# Matching a required minimum direct gap within a set of crystals of three elements

Candidates: 11 crystals of three elements. Wanted: a minimum direct gap of 5.2 eV, allowing 0.2 eV. Each is calculated in turn with RPBE in VASP. All crystal structures had first been relaxed with PBE.

Candidates with their known mean atomic mass:

| candidate | structure | mean atomic mass (u) |
|---|---|---|
| SiGeO4 | P2_1 | 27.5 |
| YScO3 | I4/mcm | 36.4 |
| ScBiO3 | I4/mcm | 60.4 |
| AuReO4 | I4_1/a | 74.5 |
| Y2Si2O7 | P2_1/c | 31.5 |
| YAlO3 | R-3c | 32.8 |
| AgBF4 | Cmcm | 32.4 |
| Tl2SnCl6 | Fm-3m | 82.2 |
| Pb5SeS4 | C2/m | 124.3 |
| HfSiO4 | P-4m2 | 45.1 |
| SrTiO3 | cubic perovskite | 36.7 |

Within crystals of three elements, earlier results suggest that a higher mean atomic mass mostly means a smaller minimum direct gap. Candidates picked with that in mind.

For Pb5SeS4, taken first, the calculated minimum direct gap is 0.6 eV.

Going to a lower mean atomic mass because the value is too low: YAlO3, mean atomic mass 32.8 u, result 5.1 eV.

This crystal meets the target of 5.2 eV. Search ended after two runs.